Among 11 crystals of two elements, one with a volume per atom of 18.81 Å³ (tolerance 0.70 Å³) is sought. Each candidate is calculated in turn at the PBE level in VASP.

The table below gives the mean atomic mass for each candidate.

```
candidate	structure	mean atomic mass (u)
NiPt4	P6_3/mmc	167.80
LiF2	P3m1	14.98
NbC2	P4/nmm	38.98
Li3O2	Pn-3m	10.56
Ru3As	Cu3Au type	94.53
BaBr	zinc blende	108.62
PtGe	rock salt	133.86
NaOs	P3m1	106.61
GaS3	P6_3/mmc	41.48
Tb2N	I4/mmm	110.62
KOs3	P6_3/mmc	152.45
```

Earlier results for crystals of two elements show that those with a higher mean atomic mass mostly have a larger volume per atom. This guides the choice of candidates.

NaOs is calculated first and gives 17.72 Å³. Below target. Next is Tb2N, with a higher mean atomic mass (110.62 u). Result: 19.26 Å³. This crystal is the one sought, and the search ends.